Finding the biaxial strain in the (100) plane that gives HfTiSi2 (P2_1/m) a chosen volume per atom

At which biaxial strain in the (100) plane does the volume per atom of HfTiSi2 (P2_1/m) reach 16.892 Å³, within 0.040 Å³? Calculations with PBE in GPAW answer this. Runs can be made at 0, +1, +2 and +3 % only.

At 0 %, the first result is 16.177 Å³.

The last result was too low. In general, stretching a crystal usually gives it more volume. This led to +1 % as the next setting, with a result of 16.416 Å³.

A linear estimate from the last two runs puts the target near +3.0 %. The closest setting is +3 %, which gives 16.892 Å³.

The value is within the tolerance of the target, so the search stopped.